**CdCl2 (R-3m): biaxial strain in the (0001) plane needed for a given band gap**

At which biaxial strain in the (0001) plane does CdCl2 (R-3m) have a band gap of 3.370 eV? Tolerance 0.010 eV. Runs use PBE+D3(BJ) in Quantum ESPRESSO. Settings are limited to -1, 0, +1 and +2 %. Other values cannot be run.

First run at 0 %: 3.413 eV. Too high. One run does not show which way to go. Second run at −1 %: 3.482 eV.

By a straight line through the last two points, the target lies at about +0.6 %. The run at +1 %, the closest setting available, gives 3.338 eV. The search ends here. The results for 0 % and +1 % bracket 3.370 eV, but both miss the tolerance. +1 % comes closest with 3.338 eV. A line through the two results hits 3.370 eV near +0.6 %.